The question here is which pressure gives H6C14SN2OF2 (P-1) a volume per atom of 9.927 Å³, within 0.080 Å³. I calculated it with rVV10 in the unnamed plane-wave code. I have 0, 1, 2, 3 and 4 GPa to choose from when setting up runs, and nothing in between.

Starting at 0 GPa, I get 10.933 Å³. The result so far is too high. Since pressure lowers the volume per atom, I moved to 2 GPa, which gives 9.959 Å³. 2 GPa gives 9.959 Å³, close enough to 9.927 Å³. Done after two runs.